## Determination of the biaxial strain in the (001) plane at which Sc3GaInN5 (Cm) attains a specified strain normal to the plane

The aim is a strain normal to the plane of -1.79 % (tolerance 0.20 %) for Sc3GaInN5 (Cm), to be reached by adjusting the biaxial strain in the (001) plane. All runs are carried out with VASP at the PBEsol level. Calculations are available only at the settings -2.4, -1.2, +1.2 and +2.4 %.

Starting at -2.4 %, the calculation yields 2.34 %.
So far the value is too high. It is known that a crystal that is stretched in a plane usually gets thinner across it, and the search is therefore moved to -1.2 %, where 1.02 % results.
A linear estimate from the last two results places the target near +1.4 %. The closest setting available is +1.2 %, which yields -0.94 %.
On a straight line through the last two results the target lies near +2.2 %. This is approximated by +2.4 %, which gives -1.86 %.
The result agrees with the target, -1.79 %, to within the tolerance. The search is therefore stopped.

The runs described above are listed below in the order in which they were carried out.

| strain (%) | normal strain (%) |
|---|---|
| -2.4 | 2.34 |
| -1.2 | 1.02 |
| 1.2 | -0.94 |
| 2.4 | -1.86 |